**Screening films with (11-20) faces by surface energy**

To find which of 11 films with (11-20) faces comes within 0.06 J/m² of a surface energy of 2.10 J/m², I ran PET-OMAD-S in UPET 0.3.1 for one candidate at a time.

The mean nearest-neighbour distance for each candidate, from earlier calculations:

```
candidate,crystal structure,film,mean nearest-neighbour distance (Å)
LiCuPb(11-20),P6_3/mmc,9.3 Å,2.709
InAs(11-20),wurtzite,4.3 Å,2.595
In2SbP(11-20),R3m,6.7 Å,2.609
HgSe(11-20),wurtzite,8.7 Å,2.587
Ti3AlN4(11-20),P3m1,8.0 Å,1.896
Nb2SbC(11-20),P6_3/mmc,6.6 Å,2.310
TaNbCN(11-20),R3m,4.7 Å,2.129
GeSiC2(11-20),R3m,9.5 Å,1.707
BiP(11-20),R3m,6.1 Å,2.607
AlIn2Sb2As(11-20),P3m1,6.6 Å,2.647
Al2TeC(11-20),R3m,5.4 Å,2.093
```

For films with (11-20) faces, earlier results show a lower surface energy mostly in those with a larger mean nearest-neighbour distance. The search follows this.

First candidate: InAs(11-20), giving 0.45 J/m². The value is too low, so a smaller mean nearest-neighbour distance is needed. Ti3AlN4(11-20), at 1.896 Å, gives 1.87 J/m². The last two results give a linear estimate of about 1.783 Å for the mean nearest-neighbour distance. Among the remaining candidates, GeSiC2(11-20) is nearest at 1.707 Å. It gives 2.07 J/m². So this crystal is the one that was wanted, and no further candidates need to be checked.